Among 10 crystals of four elements, we seek one whose estimated Vickers hardness is 5.5 GPa, within 0.2 GPa. Calculations with PBEsol in VASP 6.6.1 check the candidates one at a time.

The formation energy of every candidate is already known from earlier calculations. Here they are.

| candidate | structure | formation energy (eV/atom) |
|---|---|---|
| Al2In2As3P | Amm2 | -0.3160 |
| Si3Ge2SnN8 | C2 | -0.5570 |
| AlGaInP3 | Imm2 | -0.3750 |
| AlGa2SbAs2 | Pmn2_1 | -0.2569 |
| Al2GaPN2 | P3m1 | -0.6319 |
| GaInBAs3 | Imm2 | 0.0486 |
| In2BAsP2 | P3m1 | 0.1564 |
| Al6Sb2As3P | C2 | -0.3143 |
| AlIn3Sb2P2 | R3m | -0.0912 |
| Al2InSbAs2 | I-4m2 | -0.2267 |

For crystals of four elements, earlier results point one way. When the formation energy is higher, the estimated Vickers hardness is mostly lower. That helps decide which candidate to try.

For AlGaInP3, the first candidate, the estimated Vickers hardness is 6.4 GPa. Too high. Al6Sb2As3P has a higher formation energy, namely -0.3143 eV/atom, so it comes next. It gives 5.4 GPa. That matches the target of 5.5 GPa. The search ends here, after two runs.